### WMo2Si6 (C222): setting the density by strain along [010] under uniaxial stress

We want to know at what strain along [010] under uniaxial stress the density of WMo2Si6 (C222) comes to 7.639 g/cm³, give or take 0.010 g/cm³. To find out, we run PET-OMAD-S in UPET 0.3.1. The settings we are able to run are -4.5, -3, -1.5 and 0 %, and no others.

At 0 %, our first calculation gives 7.581 g/cm³. The result so far is too low. Since stretching a crystal usually lowers its density, the next run uses −1.5 %, which gives 7.644 g/cm³. That is close enough to 7.639 g/cm³, and the search ends after two runs.